### Which thickness of a film with (110) faces gives MoC (zinc blende) the mean nearest-neighbour distance I want

At which thickness of a film with (110) faces does the mean nearest-neighbour distance of MoC (zinc blende) reach 1.954 Å, within 0.001 Å? I answered this with PBEsol calculations in VASP. Runs are possible at 6.6, 8.2, 9.9 and 11.5 Å and at no other settings.

First run: 11.5 Å, result 1.982 Å. Since the starting setting was already an extreme one and the result was too high, I could only move in one direction. The next run, with 8.2 Å, gives 1.960 Å. Right direction, not far enough yet. Next is 6.6 Å, giving 1.954 Å. That is within the tolerance, so the search ends here.